Which of 13 crystals of space group R3 has a formation energy of -1.59 eV/atom, within 0.09 eV/atom? We calculate the formation energy for one candidate at a time, using r2SCAN in the unnamed plane-wave code.

Earlier calculations provide a useful starting point. The table lists the mean nearest-neighbour distance of every candidate.

```
candidate   mean nearest-neighbour distance (Å)
Sc5Ga3O12                                1.9820
Al3Co4Si                                 2.3133
MnBiO3                                   2.0076
MgZnSi2O6                                1.8108
TaWMoN3                                  2.1882
NaTi2BiO6                                1.9643
MgTiGeSnO6                               1.9823
Mg2HfGeO6                                1.9530
MgGeSn2O6                                2.0654
HfTiAlCuO6                               1.9177
ScAlBi2O6                                2.0313
LiAgBi2O6                                2.1288
LiSn2BiO6                                2.0897
```

For crystals of space group R3, earlier results suggest a pattern. Where the mean nearest-neighbour distance is larger, the formation energy is mostly higher as well. We let this guide the search.

We start the search with Sc5Ga3O12 and obtain -3.14 eV/atom. Too low. To bring the value up, we move to a larger mean nearest-neighbour distance. The next candidate is TaWMoN3 with 2.1882 Å, and it gives -0.64 eV/atom. Following the straight line through the last two results leads to a mean nearest-neighbour distance near 2.1098 Å. The best match left is LiAgBi2O6, at 2.1288 Å. Its value is -0.97 eV/atom. Drawing a straight line through the last two results, we expect the target near a mean nearest-neighbour distance of 2.0172 Å. The closest remaining candidate is MnBiO3 at 2.0076 Å, and it gives -1.65 eV/atom. This is within the tolerance of the target, so this crystal is the one we were looking for.